### ScTaO4 (Cmc2_1): setting the lattice parameter b by pressure

For ScTaO4 (Cmc2_1), runs with SevenNet-l3i5 in SevenNet 0.13.0 search for the pressure that brings the lattice parameter b to 15.42 Å, within 0.09 Å. Runs are possible only at 0, 5, 10 and 15 GPa.

The search begins at 0 GPa, with a result of 16.06 Å. It is known that pressure usually shortens the lattice parameters. With the current value too high, that points to 10 GPa, and the run there gives 15.15 Å. Following a straight line through the last two runs leads to about 7.0 GPa. At 5 GPa, nearest to that, the result is 15.59 Å. No setting meets the tolerance. The neighbouring settings 5 GPa and 10 GPa bracket the target of 15.42 Å, but neither result lies close enough. Closest is 5 GPa, at 15.59 Å. A straight line between the two results reaches the target at about 6.9 GPa.